### Selecting from crystals of space group Im-3m that contain iridium by density

Calculations with PET-OMAD-S in UPET are used to search 8 crystals of space group Im-3m that contain iridium. The target is a density of 12.47 g/cm³, with a tolerance of 0.20 g/cm³. One candidate is calculated at a time.

For every candidate, the mean atomic mass is already known. The table lists it.

| candidate | mean atomic mass (u) |
|---|---|
| Sc3AlIr4 | 116.34 |
| Y4CuIr3 | 124.48 |
| AlGa3Ir4 | 125.63 |
| Al4Rh3Ir | 76.11 |
| Y4Cu3Ir | 92.31 |
| Al3GaIr4 | 114.94 |
| ScAl3Ir4 | 111.85 |
| Al4RhIr3 | 98.44 |

The choice is guided by a trend. For crystals of space group Im-3m that contain iridium, those with a higher mean atomic mass mostly show a higher density. A first calculation, for AlGa3Ir4, gives a density of 15.28 g/cm³. The result lies above the target. We therefore turn to a crystal with a lower mean atomic mass: ScAl3Ir4, at 111.85 u. Its value is 13.24 g/cm³. This is too high. The next candidate should have a lower mean atomic mass. We take Al4RhIr3, with a mean atomic mass of 98.44 u. It gives 12.30 g/cm³. The result matches the target of 12.47 g/cm³. This crystal is the one sought.